Here 13 crystals that contain zinc are searched for a formation energy of -1.357 eV/atom, within 0.060 eV/atom. PBE runs in CP2K take them one after another. Candidates and their mean nearest-neighbour distance, from earlier calculations:

```
candidate   structure  mean nearest-neighbour distance (Å)
Ba2ZnSb2         Ibam                               3.0616
CaMgZn4As4       P2/m                               2.6148
ZnCuRh4O8       F-43m                               2.0455
ZnAl6In3           P1                               2.7831
MgZnTe2            Cm                               2.7225
ZnCdO2          P-4m2                               2.0724
Ti2ZnCdO6          R3                               1.9381
YTaZnRe         F-43m                               2.8830
ZnCd7Se8         P3m1                               2.6528
ZnHgTeS           R3m                               2.5795
Zn2GeSnO6          R3                               1.9768
Zn3Cd4S7         Imm2                               2.4412
Li2ZnSnS4       I-42m                               2.4005
```

Among crystals that contain zinc, those with a larger mean nearest-neighbour distance mostly have a higher formation energy, according to earlier results. The choice follows that. To begin, MgZnTe2 was calculated. It gives -0.700 eV/atom. To bring the value down, the next candidate has a smaller mean nearest-neighbour distance: Li2ZnSnS4 (2.4005 Å). It returns -0.893 eV/atom. Above target, so ZnCdO2 is chosen for its smaller mean nearest-neighbour distance of 2.0724 Å. It yields -1.196 eV/atom. Too high. A crystal with a smaller mean nearest-neighbour distance comes next: Zn2GeSnO6, at 1.9768 Å. It gives -1.387 eV/atom. The search ends with Zn2GeSnO6, at -1.387 eV/atom, after four runs.